Using r2SCAN+rVV10 in VASP 6.6.1, we search for the share of Zn replaced by Mg that brings the lattice parameter a of Zn3CdSeS3 (R3m) to 7.95 Å, accepting any result within 0.01 Å. The setup allows runs at 0, 33.3, 66.7 and 100 % only, and nothing in between.

The first run, at 66.7 %, gives 8.06 Å. Too high, and with one run we do not know in which direction to change the setting. The second run, at 0 %, gives 7.87 Å. Drawing a straight line through the last two results puts the target at roughly 28 %. The next run was therefore at 33.3 %, the nearest available setting, and gives 7.95 Å. That result falls inside the tolerance, and the search ends after three runs.